**Solving for pressure: the Young's modulus of SiGe (zinc blende)**

For SiGe (zinc blende), we search for the pressure at which the Young's modulus equals 149.73 GPa within 0.60 GPa. All runs use PBEsol in VASP 6.6.1. Runs are possible at 0, 1.5, 3, 4.5 and 6 GPa, and at no other setting.

A first run at 0 GPa returns 139.63 GPa. The run at the extreme setting returns a value below the target. This leaves settings on one side only, and the next candidate there is 1.5 GPa. It yields 143.16 GPa.

The linear estimate from the last two runs points to about 4.3 GPa. We run at 4.5 GPa, the closest available setting, and obtain 149.61 GPa. That is close enough to the target 149.73 GPa, and the search ends. It takes three runs in total.